Search among crystals of space group P1 that contain selenium for a given volume per atom

Which of 12 crystals of space group P1 that contain selenium has a volume per atom of 23.42 Å³, within 0.30 Å³? The volume per atom is calculated with PBE in VASP, one candidate at a time. The mean atomic mass, already known, is listed for each candidate:

| candidate | mean atomic mass (u) |
|---|---|
| InSe | 96.90 |
| Si3Bi2TeSe2 | 98.47 |
| PtSeS4 | 67.05 |
| Mg7Se | 31.14 |
| ZnBeSe | 51.12 |
| LiSe4 | 64.56 |
| Mg5CdSe6 | 58.98 |
| SnAs2Se | 86.88 |
| Zn3Se2S | 64.36 |
| ZnCd3Se3S | 83.95 |
| ScInTeSe | 91.59 |
| InAg9Te8Se2 | 113.22 |

In earlier results for crystals of space group P1 that contain selenium, the volume per atom is mostly larger where the mean atomic mass is higher. This was taken as a guide for the search among crystals of space group P1 that contain selenium.

Starting with ZnCd3Se3S, a volume per atom of 27.22 Å³ is obtained. Too high. Next is Mg5CdSe6, whose mean atomic mass is lower (58.98 u). Result: 27.40 Å³. The result for Mg5CdSe6 moved away from the target, against the rule of thumb. The mean atomic mass is therefore not all that counts. The search is continued. To bring the value down, Mg7Se is calculated (mean atomic mass 31.14 u, lower): 23.45 Å³. With this result the search ends, since this crystal is the one being looked for.